Selecting one of the films that contain zinc by its work function

Which of 11 films that contain zinc has a work function of 4.034 eV, within 0.040 eV? Candidates are calculated one at a time with PBE in the unnamed plane-wave code.

We list the mean nearest-neighbour distance of the candidates in the table below. The values are taken from earlier calculations.

| candidate | crystal structure | film | mean nearest-neighbour distance (Å) |
|---|---|---|---|
| Zn2AuPd(110) | Heusler | 8.8 Å | 2.65 |
| Zn2Cu3Au(001) | – | 13 Å, Zn at the surface | 2.60 |
| ZnCu2PbS4(100) | I-4 | 11.1 Å | 2.29 |
| ZnSiSb2(11-20) | R3m | 6.4 Å | 2.58 |
| ZnSnN2(100) | Pca2_1 | 14.8 Å | 2.02 |
| ZnPb(110) | CsCl type | 10.4 Å | 3.10 |
| ZnNiSn8(100) | C222 | 6.5 Å | 2.73 |
| Y2ZnPt(110) | P4/mmm | 5.0 Å | 2.86 |
| ZnCd3O4(010) | C2/m | 8.2 Å | 2.15 |
| TiZn2Ni2Au(110) | P4mm | 6.3 Å | 2.51 |
| Mg2ZnAg(110) | Heusler | 14.1 Å | 2.86 |

The choice of candidates is guided by earlier results for films that contain zinc. In these, the work function is mostly smaller when the mean nearest-neighbour distance is larger. The search starts with TiZn2Ni2Au(110), which gives 4.517 eV. This result is too high, so the next candidate should have a larger mean nearest-neighbour distance. It is ZnNiSn8(100), with a mean nearest-neighbour distance of 2.73 Å, and gives 4.032 eV. The crystal therefore meets the target. No further candidates were examined.